Task: find the biaxial strain in its plane that brings the mean nearest-neighbour distance of Bi3SbTe4Se2 (single layer) to 3.007 Å. The result may deviate by 0.001 Å. We compute with PET-OMat-S in UPET. Only the following settings can be computed: -0.75, 0, +0.75 and +1.5 %.

A run at +1.5 % comes first. It returns 3.015 Å. The value so far is too high. We know that stretching a crystal usually moves its atoms apart. The next setting is therefore 0 %. It gives 3.004 Å. The linear estimate from the last two runs is about +0.41 %. We run the nearest setting, +0.75 %. The result is 3.009 Å. Setting 0 % and setting +0.75 % sit next to each other. Their results enclose 3.007 Å. Neither is within the tolerance. We report +0.75 %, which gives 3.009 Å. The target would be reached at about +0.45 % by linear interpolation.